The question was at which share of Si replaced by Pb the lattice parameter b of Si3Ge4Sn (Amm2) would be 8.4394 Å, with a tolerance of 0.0400 Å. It was answered by runs with r2SCAN in the unnamed plane-wave code. The available settings were limited to 0, 33.3, 66.7 and 100 %, and no runs were made at other values.

The first run, at 0 %, gave 8.0509 Å. The first run, at an extreme setting, had fallen short of the target. With only one direction open, 66.7 % came next. Its result was 8.5676 Å. Next came 33.3 %, between 0 % and 66.7 %, whose results lay on either side of the target. It gave 8.3502 Å. 33.3 % and 66.7 % were neighbouring settings, and the target of 8.4394 Å lay between their results, but neither result was within the tolerance. The closer one came from 33.3 %, with 8.3502 Å. A straight line between the two results reached 8.4394 Å at about 47 %.

A record of all runs, kept in the order in which they were made, follows.

```json
[
  {"share replaced (%)": 0, "b (Å)": 8.0509},
  {"share replaced (%)": 66.7, "b (Å)": 8.5676},
  {"share replaced (%)": 33.3, "b (Å)": 8.3502}
]
```